Finding the biaxial strain in its plane that gives PbIF (single layer) a desired minimum direct gap

To find out which biaxial strain in its plane gives PbIF (single layer) a minimum direct gap of 3.069 eV, within 0.009 eV, we carry out a series of r2SCAN calculations in VASP. The geometries used here come from an earlier relaxation with PBE. Calculations are available only at the following settings: -1.5, -0.75, 0, +0.75 and +1.5 %.

At 0 %, the first run gives 3.126 eV. The value is too high, and the direction to move is not yet known, so a second run follows at −1.5 %. It yields 3.216 eV.

Drawing a straight line through the two most recent results, the target lies at roughly +0.95 %. At the nearest setting, +0.75 %, the result is 3.085 eV. Since the last step helped but fell short, we take a further step to +1.5 %, which gives 3.041 eV. The search ends without a match. The target of 3.069 eV lies between the results for +0.75 % and +1.5 %, two neighbouring settings, yet neither is close enough. Of the two, +0.75 % comes nearest, with 3.085 eV. Interpolating linearly between them places the target at roughly +1.02 %.